Mean nearest-neighbour distance of ZrTiO4 (Pmma) as a function of biaxial strain in the (001) plane

For ZrTiO4 (Pmma), the biaxial strain in the (001) plane is varied until the calculated mean nearest-neighbour distance equals 1.9806 Å within 0.0020 Å. All runs use PBE in the unnamed plane-wave code. Calculations are available only at the following settings: -4.5, -3, -1.5 and 0 %.

An initial run is made at -1.5 % and gives 1.9957 Å. The value so far is too high. Since stretching a crystal usually moves its atoms apart, the next run uses -3 %, which gives 1.9794 Å. This satisfies the tolerance, and the search is concluded.